Among 11 crystals that contain carbon, the aim is a mean nearest-neighbour distance of 2.4814 Å (tolerance 0.0100 Å). Candidates are calculated one by one using SevenNet-l3i5 in SevenNet 0.13.0. The following table gives the known mean atomic mass of every candidate.

| candidate | structure | mean atomic mass (u) |
|---|---|---|
| NbSi2Ge2C | P3m1 | 51 |
| TaNbCN | C2 | 75 |
| Ti3V3Al2C4 | P3m1 | 33 |
| Hf4Ti2C3N3 | Pm | 74 |
| Ti2TaMoCN3 | P3m1 | 53 |
| SnC | WC type | 65 |
| Ga2BC2 | I4/mmm | 35 |
| Si4C | Cm | 25 |
| Ta2Nb3C5 | C2/m | 70 |
| Ti2NbAs2C | P3m1 | 58 |
| Ge2Sn5C3 | P3m1 | 77 |

Earlier results for crystals that contain carbon show that a higher mean atomic mass mostly goes with a larger mean nearest-neighbour distance, which guides the choice of candidates.

First, Si4C is calculated, yielding 2.0492 Å. To raise the result, the search moves to a higher mean atomic mass with SnC (65 u), which gives 2.4798 Å. No further candidates need to be examined, since this crystal meets the tolerance.